Finding the share of In replaced by Sc that gives MgAlInO4 (R3m) the wanted band gap

We searched for the share of In replaced by Sc that brings the band gap of MgAlInO4 (R3m) to 5.3 eV within 0.1 eV, calculating each setting with HSE06 in VASP. Before the calculations, the structures were relaxed with a different method, r2SCAN. The available runs are restricted to 0, 33.3, 66.7 and 100 %, and intermediate settings were not computed.

Starting at 33.3 %, we obtain 4.8 eV. The value is below the target, but a single run gives no direction, so we tried 66.7 % next and obtained 5.4 eV.

The result falls within the tolerance, so no further runs are needed. In total the search took two runs. By interpolation between the runs, 5.3 eV itself corresponds to about 61.1 %.